The aim was to identify, among 16 crystals that contain barium, a crystal whose shear modulus is 90.9 GPa to within 3.0 GPa, with each candidate calculated in turn by PET-OMat-S in UPET. The following table collects the mean nearest-neighbour distances of the candidates, which are known from earlier calculations.

```json
[
  {"candidate": "BaAl2In2", "structure": "Imm2", "mean nearest-neighbour distance (Å)": 2.97},
  {"candidate": "CsBa2PCl2", "structure": "P-6m2", "mean nearest-neighbour distance (Å)": 3.34},
  {"candidate": "Ba2LaVO6", "structure": "I4/m", "mean nearest-neighbour distance (Å)": 2.15},
  {"candidate": "Ba2TaMnO6", "structure": "P4/mmm", "mean nearest-neighbour distance (Å)": 2.17},
  {"candidate": "Ba2TaSbO6", "structure": "P4/mmm", "mean nearest-neighbour distance (Å)": 2.25},
  {"candidate": "CsBaSb4", "structure": "Pm", "mean nearest-neighbour distance (Å)": 3.18},
  {"candidate": "Ba2LuNbO6", "structure": "Fm-3m", "mean nearest-neighbour distance (Å)": 2.24},
  {"candidate": "BaCdSeO", "structure": "Cmcm", "mean nearest-neighbour distance (Å)": 2.51},
  {"candidate": "BaAlAg2", "structure": "R-3m", "mean nearest-neighbour distance (Å)": 2.91},
  {"candidate": "BaZrInSi2", "structure": "Cmmm", "mean nearest-neighbour distance (Å)": 2.79},
  {"candidate": "Ba2HfTiO6", "structure": "P4mm", "mean nearest-neighbour distance (Å)": 2.16},
  {"candidate": "BaZrGa6", "structure": "P4/mmm", "mean nearest-neighbour distance (Å)": 2.99},
  {"candidate": "BaSrHf2O6", "structure": "Fm-3m", "mean nearest-neighbour distance (Å)": 2.26},
  {"candidate": "Ba2CuWSe6", "structure": "I4/m", "mean nearest-neighbour distance (Å)": 2.68},
  {"candidate": "BaSe", "structure": "rock salt", "mean nearest-neighbour distance (Å)": 3.34},
  {"candidate": "BaNbMnAs2", "structure": "I-4m2", "mean nearest-neighbour distance (Å)": 2.75}
]
```

Among crystals that contain barium, a larger mean nearest-neighbour distance has mostly gone with a lower shear modulus in earlier results, and the choice of candidates is guided by this.

The first candidate is BaZrInSi2, with a calculated shear modulus of 16.2 GPa.

Since the result falls short of the target, we moved to a smaller mean nearest-neighbour distance and calculated Ba2HfTiO6 (2.16 Å), obtaining 89.8 GPa.

As this value agrees with 90.9 GPa within the tolerance, this is the crystal sought, and the search ends here.